Search among films that contain mercury for a specified electron affinity

Which of 9 films that contain mercury has an electron affinity of 4.25 eV, within 0.03 eV, was determined by calculating the electron affinity of the candidates one by one with HSE06 in VASP 6.6.1. The structures used here were obtained from a preceding relaxation with r2SCAN. For each candidate, the band gap obtained in earlier calculations is summarized in the table below.

```
candidate           crystal structure    film  band gap (eV)
CdHgSeS(11-20)                   P3m1   8.5 Å            2.1
CdHg4S5(100)                     Imm2   8.3 Å            1.7
ZnHg2Te3(010)                    Imm2  13.8 Å            1.3
HgCdTe2(11-20)                    R3m   4.7 Å            2.3
ZnHgTeSe(11-20)                   R3m   8.6 Å            1.8
ZnCd2Hg3Te3S3(010)                 Cm  13.0 Å            1.3
HgSe(11-20)                  wurtzite   8.9 Å            1.5
ZnHgSeS(11-20)                    R3m   4.0 Å            2.8
Ag2HgGeSe4(100)                 I-42m   5.9 Å            2.0
```

For films that contain mercury, earlier results indicate that the electron affinity is mostly smaller when the band gap is larger. This relation was applied in selecting the candidates.

For Ag2HgGeSe4(100), the first candidate, the electron affinity was calculated as 4.32 eV.

A crystal with a larger band gap was required, since the result was too high. For CdHgSeS(11-20), with 2.1 eV, the calculation yielded 4.24 eV.

This crystal matches the target of 4.25 eV within the tolerance and was accordingly taken as the result of the search.